### Finding a crystal with a set effective electron mass among crystals of space group P3m1

The task is to find which of 12 crystals of space group P3m1 has an effective electron mass of 0.29 mₑ, within 0.04 mₑ. The effective electron mass is calculated one candidate at a time with PBE in VASP 6.6.1.

Previous calculations provide the minimum direct gap of all candidates, as follows:

```json
[
  {"candidate": "Ge3SnO8", "minimum direct gap (eV)": 1.919},
  {"candidate": "AlGa2In3N6", "minimum direct gap (eV)": 0.296},
  {"candidate": "Ca2PH", "minimum direct gap (eV)": 1.763},
  {"candidate": "BaSrCaMgSi2O8", "minimum direct gap (eV)": 4.774},
  {"candidate": "LiYSO", "minimum direct gap (eV)": 2.625},
  {"candidate": "LaScAl2O6", "minimum direct gap (eV)": 2.962},
  {"candidate": "Mg6TeSe2S3", "minimum direct gap (eV)": 1.373},
  {"candidate": "BaSr2Ti2SnO9", "minimum direct gap (eV)": 2.552},
  {"candidate": "LiAlS2", "minimum direct gap (eV)": 1.514},
  {"candidate": "Mg2Zn2TeS3", "minimum direct gap (eV)": 0.372},
  {"candidate": "Zn3CdTe4", "minimum direct gap (eV)": 0.755},
  {"candidate": "MgZn2Te2Se", "minimum direct gap (eV)": 0.547}
]
```

Earlier results for crystals of space group P3m1 show that those with a larger minimum direct gap mostly have a larger effective electron mass. That gives a sensible way to choose which candidate to try.

1. I started with Zn3CdTe4, which gives 0.07 mₑ.
2. This is less than the target, which points toward a larger minimum direct gap. LiAlS2, with 1.514 eV, gives 0.27 mₑ.

This crystal is the answer, since its result is within the tolerance of the target.